ZnCdO2 (P3m1): finding the biaxial strain in the (0001) plane that gives the wanted maximum zone-centre phonon frequency without LO shift

Here we look for a biaxial strain in the (0001) plane that brings the maximum zone-centre phonon frequency without LO shift of ZnCdO2 (P3m1) to 558.42 cm⁻¹. The tolerance is 1.00 cm⁻¹. The runs use PBEsol in VASP 6.6.1. Only a fixed set of settings can be run: -2.25, -1.5, -0.75 and 0 %.

First run: at 0 %, we get 535.41 cm⁻¹. The first run sat at one end of the settings, and the value was too low. There is nowhere to go but the other way. So the next run uses -1.5 %, which gives 550.00 cm⁻¹. A straight line through the last two runs reaches the target at about -2.37 %. The nearest available setting is -2.25 %. It gives 557.94 cm⁻¹. That is within the tolerance, so the search stops here.